Screening crystals that contain titanium by bulk modulus

Using PBEsol in the unnamed code, we calculate the bulk modulus of 9 crystals that contain titanium one after another until one reaches 118.90 GPa within 4.00 GPa. The table below lists the volume per atom of each candidate from earlier calculations.

```
candidate           volume per atom (Å³)
ZrTiSn2O6 (R3m)                   13.350
HfTi2CN2 (I4mm)                   10.328
Ti3Pd (Cu3Au type)                15.794
LiTiCo6C2 (P4/mmm)                10.061
Ti2TaWSi4 (Pmm2)                  14.830
TiAl2Ag (P4/mmm)                  15.842
Ti3Co4Ag (R-3m)                   12.614
Ti3W5 (Im-3m)                     15.495
TiNbCu (P4/nmm)                   15.062
```

Earlier results for crystals that contain titanium show that those with a larger volume per atom mostly have a lower bulk modulus, and this trend guides the choice among the candidates.

1. For Ti3Co4Ag, the first candidate, we obtain a bulk modulus of 195.67 GPa.
2. To bring the value down, we select TiAl2Ag, whose volume per atom of 15.842 Å³ is larger, and obtain 117.65 GPa.

This crystal meets the requirement, and no further candidates need checking.